At what strain along [001] under uniaxial stress does the minimum direct gap of AlInP2 (P-4m2) come to 2.39 eV, within 0.01 eV? Calculations with G0W0@PBE in ABINIT answer this. The crystal structures had been relaxed beforehand with PBEsol. The available settings are limited to -3, -2, -1 and 0 %.

The first run, at 0 %, gives 2.44 eV.

The value from the first run, made at one end of the range of settings, is too high. The remaining candidates all lie on one side of it. Taking -1 % next, we get 2.39 eV.

That is within the tolerance, so the search ends here.